This brief looks among 8 crystals that contain indium for one with a mean nearest-neighbour distance of 2.3379 Å, with a tolerance of 0.0400 Å. Runs use r2SCAN+rVV10 in VASP, one candidate at a time.

For guidance, here is the mean atomic mass of each candidate, known beforehand.

| candidate | structure | mean atomic mass (u) |
|---|---|---|
| Al4GaInN6 | P3m1 | 31.38 |
| InAgSe2 | P-4m2 | 95.16 |
| InAlN2 | P3m1 | 42.45 |
| InN | WC type | 64.41 |
| AlInP2 | P-4m2 | 50.94 |
| YAlIn2N4 | P2/m | 50.19 |
| ScInGe2Te5 | P3m1 | 104.78 |
| InAu2Pd | P4/mmm | 153.79 |

For crystals that contain indium, earlier results show mean atomic mass and mean nearest-neighbour distance mostly rising together: a higher mean atomic mass usually means a larger mean nearest-neighbour distance. I pick candidates accordingly.

1. My first run is for InAu2Pd. The mean nearest-neighbour distance is 2.8807 Å.
2. The result is above the target. Next is InAgSe2, whose mean atomic mass is lower at 95.16 u. It gives 2.6146 Å.
3. Drawing a straight line through the last two points, I expect the target at a mean atomic mass of roughly 34.19 u. I pick Al4GaInN6 (31.38 u) and get 1.9075 Å.
4. A linear estimate places the target at about 70.20 u in mean atomic mass. Among the remaining crystals, InN (64.41 u) is nearest. Its result is 2.3587 Å.

That puts it within the tolerance of the target, so this is the crystal sought, found after four runs.